Calculations with PBEsol, run in the unnamed code, are used to locate the biaxial strain in the (110) plane at which the volume per atom of C (diamond) comes to 5.289 Å³, with a tolerance of 0.030 Å³. Calculations are available at -3, -1.5, 0, +1.5 and +3 % and at no other settings.

At 0 %, the starting point, the result is 5.610 Å³.

So far the result is too high. It is known that stretching a crystal usually gives it more volume, and this points the search toward −3 %. The value there is 5.306 Å³. This lies within the tolerance of the target, and the search ends after two runs.